# Determination of the pressure at which LaMgScO4 (I4mm) attains a prescribed lattice parameter a

Calculations with PBEsol, performed with VASP, are used to establish at which pressure the lattice parameter a of LaMgScO4 (I4mm) comes to 3.767 Å within 0.003 Å. The settings open to calculation are restricted to 0, 2, 4 and 8 GPa.

The starting point is 0 GPa, for which 3.804 Å is found. The value obtained so far is too high. Since pressure usually shortens the lattice parameters, the next run is made at 2 GPa, which gives 3.785 Å. If the last two runs are joined by a straight line, the target is reached at about 3.9 GPa. The nearest setting that can be used is 4 GPa, where the value is 3.767 Å. The target of 3.767 Å is reached at 4 GPa, where 3.767 Å is found, and the search is concluded after three runs.

A summary of every run described so far is provided below, with the runs listed in the order in which they were made.

| pressure (GPa) | a (Å) |
|---|---|
| 0 | 3.804 |
| 2 | 3.785 |
| 4 | 3.767 |